This search looks for the pressure at which the lattice parameter a of Ga2CdS4 (I-4) equals 5.478 Å within 0.010 Å. Each run is a PBEsol calculation in VASP 6.6.1. In this workflow I am limited to the settings 0, 1.5, 3 and 6 GPa.

I start at 1.5 GPa, which gives 5.449 Å. So far the result has been too low. Pressure usually shortens the lattice parameters, which is why I chose 0 GPa for the next run. The result was 5.517 Å. This search found no setting within the tolerance. The target, 5.478 Å, lies between the results of the neighbours 0 GPa and 1.5 GPa. I keep 1.5 GPa as the closest, with 5.449 Å, and a linear estimate between the two gives about 0.9 GPa.